The aim is to find, among 11 crystals of four elements, one with a maximum zone-centre phonon frequency without LO shift of 544.5 cm⁻¹, within 20.0 cm⁻¹. Candidates are calculated one after another with PET-MAD-S 1.6 in UPET 0.3.1.

Known values of the bulk modulus, from earlier calculations, are listed for each candidate below.

\begin{tabular}{lrr}
\hline
candidate & structure & bulk modulus (GPa) \\
\hline
W2Mo2BP & P2\_1 & 262 \\
Li2AlGaTe4 & I-4 & 29 \\
Y2Zn8InAg & Pmmm & 79 \\
WMoSi2Ge2 & C2/m & 185 \\
Al4Sb2AsP & P-42m & 60 \\
CdHg2SnTe4 & Pmmm & 48 \\
HfNbCN & P3m1 & 272 \\
Zr2HfNb2N5 & R3m & 224 \\
Ac4LiHgGe2 & R-3m & 44 \\
Mg3ZnHg2Te6 & P3m1 & 37 \\
Ca2Y2P2C & P-6m2 & 63 \\
\hline
\end{tabular}

Previous results for crystals of four elements suggest a link: a higher bulk modulus mostly comes with a higher maximum zone-centre phonon frequency without LO shift. The choice of candidates follows this.

1. For a start, Y2Zn8InAg is taken. Its maximum zone-centre phonon frequency without LO shift is 219.0 cm⁻¹.
2. That is too low, so the next candidate has a higher bulk modulus: W2Mo2BP, with 262 GPa. It gives 652.0 cm⁻¹.
3. By a linear estimate from the last two results, the target lies near a bulk modulus of 217 GPa. The closest candidate left is Zr2HfNb2N5 (224 GPa). It gives 530.9 cm⁻¹.

The target of 544.5 cm⁻¹ is met by Zr2HfNb2N5, at 530.9 cm⁻¹. That took three runs.